Using PBEsol+D3(BJ) in SIESTA, we calculate the ionisation energy of 8 sheets that contain silicon one after another until one reaches 6.3 eV within 0.1 eV. For each candidate, the band gap is known from earlier calculations and appears in the table below.

| candidate | band gap (eV) |
|---|---|
| Hg3SiPb2Cl18 | 1.12 |
| SiGeSn2Se2S6 | 0.50 |
| SiGeSn2Se4S4 | 0.40 |
| Mg3SiPb2Cl18 | 1.42 |
| Zn3SiPb2Cl18 | 1.30 |
| SiGeSn2S8 | 0.68 |
| SiGeSn2Se6S2 | 0.36 |
| Cd3SiPb2Cl18 | 1.27 |

Earlier results for sheets that contain silicon show that those with a larger band gap mostly have a higher ionisation energy, and this trend guides the choice among the candidates.

The search begins with SiGeSn2Se6S2, which yields 5.8 eV.

To bring the value up, we select SiGeSn2S8, whose band gap of 0.68 eV is larger, and obtain 6.3 eV.

The result identifies this crystal as the one sought.